Which biaxial strain in the (010) plane gives FeB4 (Pnnm) a density of 4.683 g/cm³, within 0.020 g/cm³? Runs with PBEsol in VASP are carried out until this is settled. Only the settings -3, -1.5, 0, +1.5 and +3 % can be used in the calculations.

Starting at +3 %, the value comes out as 4.452 g/cm³.

The value obtained so far is too low. Since stretching a crystal usually lowers its density, the next run uses 0 %, which gives 4.676 g/cm³.

This agrees with the target of 4.683 g/cm³ within the tolerance, which concludes the search after two runs.